Selection of a crystal with a given band gap from crystals of three elements

This page records a search among 11 crystals of three elements for a band gap of 5.04 eV, within 0.10 eV. Each candidate is calculated in turn with PBE0 in the unnamed plane-wave code. The crystal structures had been relaxed with PBE before these calculations.

The table below gives the known mean atomic mass of every candidate.

```
candidate  structure  mean atomic mass (u)
MgZnO2        Pmn2_1                 30.42
Mg3ZnO4       P4/mmm                 25.29
ZnCr2S4       spinel                 42.52
ScNbO4          Cmmm                 33.64
CrAgSe2          R3m                 79.45
Mg3ZnO4        Pm-3m                 25.29
LuCrO3          Pnma                 54.99
SnSiO4          Cmmm                 35.13
HfGeN2          R-3m                 69.78
AlBN2          P-4m2                 16.45
InCuO2          R-3m                 52.59
```

The candidates were chosen with the help of a trend seen in earlier results for crystals of three elements: where the mean atomic mass is higher, the band gap is mostly smaller.

The first candidate is ZnCr2S4, for which 2.38 eV is obtained. With the result below the target, AlBN2 is calculated next, as its mean atomic mass of 16.45 u is lower. This yields 5.11 eV. The search is complete at this point. The crystal sought is this one, found after two runs.